The question is which share of As replaced by P gives InAs (zinc blende) a bulk modulus of 63.75 GPa, within 0.50 GPa. Runs at several settings with revPBE+D3(BJ) in SIESTA answer it. For reference, the available settings are 0, 25, 50, 75 and 100 %, and no others.

A first run is made at 100 %. The result is 67.19 GPa. A value above the target at the outermost setting leaves settings on one side only. The next, 50 %, yields 61.96 GPa.

A straight line through the last two runs reaches the target at about 67 %. The nearest available setting is 75 %, which gives 63.49 GPa. With this, the target of 63.75 GPa is reached within the tolerance, and no further runs are needed.